**Selection of a crystal by density from crystals of space group C2**

Target: a density of 4.32 g/cm³, within 0.07 g/cm³. Candidates: 8 crystals of space group C2. Method: PBE in VASP, one candidate per run. Candidates, with their mean atomic mass as already known:

| candidate | mean atomic mass (u) |
|---|---|
| In2B2SbAs2P | 69.23 |
| AuB3O6 | 32.54 |
| Al2Ga3Sb5 | 87.19 |
| Ge3Sn3N8 | 49.01 |
| AlFeN2O8 | 19.90 |
| ZnCu4HgSi2Se8 | 75.51 |
| ZnHg2Te3 | 141.56 |
| Al8Ni2PtRu | 52.45 |

Previous results on crystals of space group C2 indicate that the density is mostly higher when the mean atomic mass is higher. This trend directs the search. The search starts with In2B2SbAs2P, which gives 5.51 g/cm³. This is too high, so the next candidate has a lower mean atomic mass: AuB3O6, with 32.54 u. It gives 4.34 g/cm³. This matches 4.32 g/cm³ within the tolerance. The search ends here.